For GaAuTeS (R3m), which pressure gives a volume per atom of 24.98 Å³ within 0.03 Å³? Calculations with PBE+D3(BJ) in CP2K 2026.2 decide. Given: calculations can be carried out at 0, 0.5, 1 and 1.5 GPa and at no intermediate or further setting.

First run, at 0 GPa: 25.61 Å³.

Result so far: too high. Known relation: pressure lowers the volume per atom. Next setting accordingly: 1 GPa. Value: 25.17 Å³.

Estimate (straight line, last two runs): 1.43 GPa. Available setting closest to it: 1.5 GPa, with 24.97 Å³.

This is within the tolerance, and the search ends.